For WAs2 (C2/m), we look for the biaxial strain in the (001) plane at which the in-plane stress comes to -3.1 GPa within 0.3 GPa. All runs use MS-B86bl and are done in VASP. Runs can be done at -1, -0.5, +0.5 and +1 %, but not at any setting in between or beyond.

We start at +0.5 % and get 1.5 GPa. Physics helps here: more stretching needs more tensile stress. As the current value is too high, we move to -1 %. The result is -3.3 GPa. This lies within the tolerance, and we stop here after two runs. Interpolation between the runs places exactly -3.1 GPa at about -0.938 %.